This section determines, by calculation with PBEsol in VASP, the pressure that gives IrO2 (rutile) an elastic constant C13 of 234.50 GPa to within 3.00 GPa. At settings other than 0, 3, 6, 9 and 12 GPa, no runs could be done.

A first run is made at 0 GPa. It gives 220.43 GPa. The first run was made at one end of the available range of settings, and its value was too low. Only settings on one side therefore remain, and the next run, at 6 GPa, gives 246.96 GPa. Drawing a straight line through the two most recent results gives an estimate of about 3.2 GPa. At the nearest available setting, 3 GPa, the value is 233.83 GPa. With this value the tolerance is met, and the search is complete.

The runs are summarized below in the order in which they were performed.

```
pressure (GPa)  C13 (GPa)
0                  220.43
6                  246.96
3                  233.83
```